### Finding the biaxial strain in the (010) plane that gives Mg3Al2N4 (C2/c) a chosen minimum direct gap

The task is to find the biaxial strain in the (010) plane at which Mg3Al2N4 (C2/c) has a minimum direct gap of 2.969 eV, within 0.006 eV. The calculations are carried out with PBE+D3 in CP2K. Each crystal structure was first relaxed with PBEsol, and the calculations were then performed on the relaxed structures. The set of available settings is limited to -2.25, -1.5, -0.75 and 0 %.

We start at 0 %, which gives 2.884 eV. At the extreme setting the value is too low. With no setting further out to try, the search has to continue on the opposite side, and -0.75 % is the next candidate. Its result is 2.929 eV.

A linear estimate from the last two runs puts the target at about -1.42 %. The nearest setting we can use is -1.5 %, giving 2.972 eV. This is within the tolerance, so the search stops here.